A crystal with the wanted isotopically pure lattice thermal conductivity at 300 K among crystals of space group P-4m2

Which of 12 crystals of space group P-4m2 has an isotopically pure lattice thermal conductivity at 300 K of 13.7 W/(m K), within 2.0 W/(m K)? We calculate the isotopically pure lattice thermal conductivity at 300 K for one candidate at a time, with PBEsol in VASP. Earlier calculations have already provided the transverse speed of sound of every candidate:

| candidate | transverse speed of sound (km/s) |
|---|---|
| AlInAs2 | 2.60 |
| ZnHgS2 | 1.94 |
| Zn2TeS | 2.33 |
| ScAlN2 | 4.15 |
| Ga4AsP3 | 3.36 |
| Cd2TeS | 1.65 |
| Al3InP4 | 3.68 |
| Zn3CdSe4 | 2.11 |
| ZnCdO2 | 1.99 |
| ScAlGa2N4 | 3.87 |
| InBN2 | 4.20 |
| ZnSnAs2 | 2.38 |

For crystals of space group P-4m2, earlier results link a higher transverse speed of sound mostly to a higher isotopically pure lattice thermal conductivity at 300 K. The next candidate is chosen accordingly.

Starting with ZnSnAs2, we obtain an isotopically pure lattice thermal conductivity at 300 K of 19.1 W/(m K). This is too high, so next is a crystal with a lower transverse speed of sound: Zn3CdSe4, with 2.11 km/s. It gives 8.0 W/(m K). A straight line through the last two results puts the target at a transverse speed of sound of about 2.25 km/s. Of the remaining candidates, Zn2TeS comes nearest (2.33 km/s) and gives 12.7 W/(m K). This crystal fits the target within tolerance, so the search stops here.